Tuning the band gap of AlAs (wurtzite) by biaxial strain in the (10-10) plane

AlAs (wurtzite), band gap. Want 1.336 eV, within 0.020 eV. Will scan biaxial strain in the (10-10) plane. PBEsol calculations in Quantum ESPRESSO. Settings are limited to 0, +1.2, +2.4 and +3.6 %. Other values cannot be run.

Initial setting 0 %. Got 1.642 eV. Too high at the first run, which sat at the edge of the settings. So we can only go one way. The next run uses +1.2 %. Result: 1.477 eV. A line through the last two points hits the target near +2.2 %. Closest option is +2.4 %. Got 1.326 eV. Close enough to 1.336 eV. Search done after three runs.

Here are the runs in the order they were done.

```
strain (%)	band gap (eV)
0	1.642
1.2	1.477
2.4	1.326
```